To find the biaxial strain in the (010) plane at which Ca2SiO4 (Pnma) has a mean nearest-neighbour distance of 1.820 Å (within 0.001 Å), I ran rigid-ion Morse calculations in LAMMPS 22 Jul 2025. The set of possible settings is fixed: -1.2, 0, +1.2 and +2.4 %.

The first run, at 0 %, gives 1.813 Å. So far the value is too low. The next setting follows from the fact that stretching a crystal usually moves its atoms apart, which points to +1.2 %. Its result is 1.820 Å. That is within the tolerance, so the search stops here.